Out of 10 crystals of four elements, which one comes to an elastic constant C12 of 139.0 GPa, within 4.0 GPa? We check the candidates one after another with CHGNet 0.3.0+D3(BJ) in the chgnet package. The volume per atom of every candidate is known from previous calculations. Here they are:

```json
[
  {"candidate": "Sc3Al3WO12", "structure": "R3", "volume per atom (Å³)": 10.351},
  {"candidate": "Li2TaAsO6", "structure": "R3", "volume per atom (Å³)": 10.278},
  {"candidate": "CsKMnF4", "structure": "I4mm", "volume per atom (Å³)": 18.447},
  {"candidate": "RbKMnF4", "structure": "I4mm", "volume per atom (Å³)": 17.444},
  {"candidate": "ZnCdSeS", "structure": "P3m1", "volume per atom (Å³)": 23.894},
  {"candidate": "KMnTlF4", "structure": "I4mm", "volume per atom (Å³)": 17.215},
  {"candidate": "Sc3In3WO12", "structure": "R3", "volume per atom (Å³)": 12.008},
  {"candidate": "ZnHgSeS", "structure": "P3m1", "volume per atom (Å³)": 24.208},
  {"candidate": "Li2TaSbO6", "structure": "R3", "volume per atom (Å³)": 11.127},
  {"candidate": "MgZnSeS", "structure": "P3m1", "volume per atom (Å³)": 22.562}
]
```

Previous results give us a rule of thumb for crystals of four elements. When their volume per atom is larger, their elastic constant C12 is mostly lower, and this guides the choice.

ZnCdSeS goes first, and its elastic constant C12 comes out at 44.5 GPa.

The result is below the target, so we turn to a crystal with a smaller volume per atom, namely Sc3In3WO12 (12.008 Å³), which gives 128.3 GPa.

The linear estimate from the last two results is a volume per atom of about 10.490 Å³. That makes Sc3Al3WO12, with 10.351 Å³, the nearest remaining match, and it gives 141.2 GPa.

This crystal fits the target of 139.0 GPa, and the search ends here.